Using SevenNet-0 in SevenNet, the biaxial strain in the (001) plane was adjusted from run to run to bring the volume per atom of La3YO6 (Pm) to 15.83 Å³, within 0.01 Å³. The available settings are limited to -1.5, -1, -0.5 and 0 %.

Run 1 is at 0 % and gives 15.97 Å³. The value so far is too high. Since stretching a crystal usually gives it more volume, the next run used −1 %, which gave 15.87 Å³. A straight line through the last two runs reaches the target at about −1.40 %. The nearest available setting is −1.5 %, which gives 15.83 Å³. That lies close enough to 15.83 Å³, and the search stops after three runs.